This section determines which biaxial strain in the (0001) plane brings the maximum zone-centre phonon frequency without LO shift of TiSnS4 (P-3m1) to 345.07 cm⁻¹ within 2.00 cm⁻¹, using SevenNet-0+D3(BJ) in SevenNet. Calculations are available only at -1.6, -0.8, 0, +0.8 and +1.6 %.

The initial run is made at −1.6 % and gives 354.57 cm⁻¹. A value that is too high at the extreme setting of the range leaves only one direction open. The search continued with 0 % and obtained 337.26 cm⁻¹. A straight line through the last two runs reaches the target at about −0.72 %. The nearest available setting is −0.8 %, which gives 345.55 cm⁻¹. The value falls within the tolerance, which ends the search after three runs.